Biaxial strain in the (0001) plane as a control parameter for the mean nearest-neighbour distance of Li9Sn4 (P6_3/mmc)

The biaxial strain in the (0001) plane at which the mean nearest-neighbour distance of Li9Sn4 (P6_3/mmc) reaches 2.8168 Å, within 0.0010 Å, was determined from PET-MAD-S 1.6 calculations performed with UPET. Only the settings -0.8, 0, +0.8 and +1.6 % could be sampled in the calculations.

At +0.8 %, a value of 2.8086 Å was obtained. The value obtained so far was too low. Since stretching a crystal usually moves its atoms apart, the search moved to +1.6 %, which gave 2.8168 Å. With this value, the target is reproduced within the tolerance, and the search was terminated.